### Locating a crystal with a set effective electron mass among crystals that contain germanium

Task: find which of 9 crystals that contain germanium has an effective electron mass of 0.414 mₑ, within 0.010 mₑ. The effective electron mass is calculated for one candidate at a time with AM05 in Quantum ESPRESSO.

Earlier calculations give the following values of minimum direct gap for the candidates.

```
candidate,minimum direct gap (eV)
CsGeCl3 (cubic perovskite),0.77
CsGeBr3 (cubic perovskite),0.48
HfGeO4 (P-42_1m),2.50
Sc2HfGeO7 (Cm),4.56
Mg2GeO4 (spinel),3.18
Si5GeN8 (F-43m),3.45
GeSiC2 (P-4m2),1.75
BaGeO3 (Amm2),1.44
CsGeI3 (cubic perovskite),0.40
```

Among crystals that contain germanium, a larger minimum direct gap has mostly gone with a larger effective electron mass in earlier results, and the search uses this to choose the next candidate. CsGeBr3 is calculated first and gives 0.102 mₑ. The result is too low. GeSiC2, with a larger minimum direct gap (1.75 eV), follows and gives 0.301 mₑ. A straight line through the two latest points meets the target near a minimum direct gap of 2.47 eV, so HfGeO4 (2.50 eV) is chosen. Result: 0.423 mₑ. This is the crystal that was looked for, and the search ends.